Searching crystals that contain cobalt for a target formation energy

This search covers 11 crystals that contain cobalt. The goal is a formation energy of -0.3895 eV/atom within 0.0400 eV/atom, and we calculate candidates one at a time using HSE06 in the unnamed plane-wave code. Below is the mean atomic mass for all candidates, known before the search starts.

| candidate | structure | mean atomic mass (u) |
|---|---|---|
| ZrCoGe2 | P4/nmm | 73.9 |
| Al3CoNiCu | Amm2 | 43.7 |
| Al3Co4Si | R3 | 43.1 |
| Al8CoNi3 | Pm-3m | 37.6 |
| Fe2CoGe | F-43m | 60.8 |
| Ta2Co4Si3Ge | Amm2 | 75.5 |
| CoIr2Sn3 | Cmmm | 133.3 |
| InCoAgSe3 | Cm | 86.4 |
| Co2Sn3Pb | Fmm2 | 113.5 |
| Ba3Co | Cmmm | 117.7 |
| Al4Co2RhRu | I4/mmm | 53.7 |

Past results for crystals that contain cobalt point the way: a higher mean atomic mass has mostly come with a higher formation energy, and the choice follows from that.

We start with Al3Co4Si, which gives a formation energy of -0.2775 eV/atom. The result is too high, so the next mean atomic mass should be lower. Al8CoNi3 has 37.6 u. It gives -0.3779 eV/atom. This crystal meets the requirement, which finishes the search after two runs.